Crystals that contain sulfur with a specified band gap

The task is to find, among 9 crystals that contain sulfur, one with a band gap within 0.080 eV of 0.886 eV. Each candidate requires a separate r2SCANh calculation in the unnamed plane-wave code. Structures: relaxed with r2SCAN prior to these calculations. For every candidate the mean atomic mass is available in advance:

```
candidate	mean atomic mass (u)
Mg2Zn2SeS3 (P3m1)	44
CdPbSeS (Pmm2)	108
KAgSb2S4 (C2)	65
CdHgSeS (Pmm2)	106
LiTaCu2S4 (P-42m)	55
Pb8Te4SeS3 (R-3m)	146
ZnCdSeS (Pmm2)	72
Ge8Te4SeS3 (R-3m)	79
MgCdSeS (Pmm2)	62
```

Among crystals that contain sulfur, a higher mean atomic mass has in earlier results mostly gone with a smaller band gap. The choice of candidates follows this rule.

The first run, on Mg2Zn2SeS3, yields 3.056 eV.

The result exceeds the target. The next candidate has a higher mean atomic mass: CdHgSeS (106 u), giving 0.847 eV.

This is the crystal sought. The search is complete after two runs.